We're looking through 13 crystals that contain tin for a volume per atom of 12.05 Å³, with a tolerance of 0.50 Å³. The volume per atom of each candidate is calculated with PBE+U in VASP as we go.

Each candidate comes with a known mean atomic mass:

| candidate | structure | mean atomic mass (u) |
|---|---|---|
| EuPtSn | Pnma | 155 |
| Gd2Si2Sn | P4/mbm | 98 |
| FeSn3O2F10 | C2/m | 40 |
| Gd3Co6Sn5 | Immm | 101 |
| Si3SnO8 | Cmmm | 28 |
| Sr3Ti2SnO9 | P4/mmm | 41 |
| Li4EuLu3Sn4 | P6_3mc | 98 |
| Sr2NiSn3O9 | Fmm2 | 49 |
| CoSnO3 | R-3 | 45 |
| TiFe4SnO8 | I-4m2 | 37 |
| CrTlSnF7 | Cmcm | 51 |
| KNiSnO4 | Pnma | 40 |
| SrMnSn2O7 | Ama2 | 45 |

Here is what guides the choice: among crystals that contain tin, a higher mean atomic mass mostly goes with a larger volume per atom, going by earlier results. Our first calculation is for Gd3Co6Sn5, which comes to 18.74 Å³. The result exceeds the target, and the search turns to a lower mean atomic mass. The choice is Sr2NiSn3O9, at 49 u, which yields 13.38 Å³. Drawing a straight line through these two points, the target falls near a mean atomic mass of 36 u. Closest among the remaining crystals is TiFe4SnO8 (37 u), which gives 11.93 Å³. So the search is over, since this crystal is the one being looked for.